The search covers 13 crystals that contain molybdenum and seeks a formation energy of -0.90 eV/atom, within 0.10 eV/atom. Each step is one LDA calculation in SIESTA. Each candidate's mean nearest-neighbour distance, as found in earlier calculations, is given in the table.

```
candidate,structure,mean nearest-neighbour distance (Å)
AlCo2Mo,Cmmm,2.51
TaVMo2O11,R3m,1.77
Ta2NbMoS8,P-6m2,2.43
NbWMo2O8,P1,2.01
Mo2Se3S,P-6m2,2.49
Ru3Mo3SiGe2,P-6,2.45
Mo4Se5S3,Pm,2.44
Nb2WMoS8,Cm,2.41
MoGeSnC,R3m,2.21
MoTeSe,Pnma,2.62
V2WMoS8,Pmm2,2.34
MoSnSe4,P2/m,2.56
Nb2WMo2,C2/m,2.71
```

The choice uses a trend from earlier results for crystals that contain molybdenum: where the mean nearest-neighbour distance is larger, the formation energy is mostly higher. The search starts with NbWMo2O8, which gives -2.46 eV/atom. To raise the result, the next crystal has a larger mean nearest-neighbour distance: Ru3Mo3SiGe2, 2.45 Å, giving -0.12 eV/atom. Linear estimate from the last two results: mean nearest-neighbour distance about 2.30 Å. The nearest remaining candidate, V2WMoS8 at 2.34 Å, gives -1.12 eV/atom. By a straight line through the last two points, the target lies near a mean nearest-neighbour distance of 2.36 Å. Nb2WMoS8, with 2.41 Å, comes closest and gives -1.21 eV/atom. Here the rule of thumb fails: Nb2WMoS8 moved the result away from the target. Mean nearest-neighbour distance is not the whole story. The search goes on. To raise the result, the next crystal has a larger mean nearest-neighbour distance: Mo4Se5S3, 2.44 Å, giving -0.86 eV/atom. That is the crystal we were looking for, found after five runs.